The task is to find the biaxial strain in the (11-20) plane at which InCuO2 (R-3m) has a density of 6.03 g/cm³, within 0.01 g/cm³. The calculations are carried out with PBE in SIESTA. The runs are restricted to 0, +0.75, +1.5 and +2.25 %, and no other settings can be used.

Starting at +1.5 %, we obtain 5.98 g/cm³. The current value is too low, and stretching a crystal usually lowers its density. This points towards 0 %, where the result is 6.08 g/cm³. A linear estimate from the last two runs puts the target at about +0.75 %. The nearest setting we can use is +0.75 %, giving 6.03 g/cm³. That is within the tolerance, so the search finishes after three runs.